**CoPt3Si3Ge (Pm): choosing the biaxial strain in the (010) plane to reach a target in-plane stress**

Using vdW-DF-cx in SIESTA, we look for the biaxial strain in the (010) plane at which the in-plane stress of CoPt3Si3Ge (Pm) equals 4.1 GPa to within 0.4 GPa. We can run the calculation at -2, -1, +1 and +2 %, and at no other setting.

We start at +1 % and obtain 2.0 GPa.

The result so far is too low, and more stretching needs more tensile stress. On that basis the search continues with +2 %, which returns 3.9 GPa. This is within the tolerance, so the search ends here.